### A screen of films with (110) faces for a desired ionisation energy

The aim is to identify, among 16 films with (110) faces, one with an ionisation energy of 4.6 eV within 0.1 eV, and to this end the candidates are calculated one at a time with LDA in VASP. The calculations start from crystal structures that had already been relaxed with r2SCAN. The band gap of each candidate, known from earlier calculations, is listed in the following table.

| candidate | crystal structure | film | band gap (eV) |
|---|---|---|---|
| InCuSe2(110) | I-42d | 6.1 Å | 0.719 |
| SiGe(110) | Imm2 | 10.3 Å, H-capped | 0.683 |
| SiO2(110) | rutile | 11.9 Å | 3.985 |
| HfSiO4(110) | I4_1/amd | 9.3 Å | 4.367 |
| InAgSe2(110) | I-42d | 10.7 Å | 0.898 |
| BeSe(110) | zinc blende | 9.2 Å | 2.111 |
| CdGeAs2(110) | I-42d | 8.4 Å | 0.595 |
| ZnS(110) | zinc blende | 7.7 Å | 2.341 |
| TaAlO4(110) | I4_1md | 9.2 Å | 2.901 |
| BAs(110) | zinc blende | 8.4 Å | 0.369 |
| Li2VO2F(110) | C2/m | 7.9 Å | 0.441 |
| SnSiO4(110) | C222_1 | 15.4 Å | 2.564 |
| Si3Sn(110) | C2/m | 11.6 Å, H-capped | 1.075 |
| KCl(110) | CsCl type | 10.6 Å | 4.133 |
| ThSiO4(110) | I4_1/amd | 5.0 Å | 3.732 |
| GaAs(110) | zinc blende | 16.0 Å | 0.756 |

The choice of candidates is guided by earlier results for films with (110) faces, in which the ionisation energy is mostly higher where the band gap is larger. For the first candidate, ZnS(110), the result is 6.3 eV. The result lies above the target, so the next candidate should have a smaller band gap. This is SiGe(110), whose band gap is 0.683 eV, and it yields 4.6 eV. This crystal is therefore the one that was sought, and the search ends here.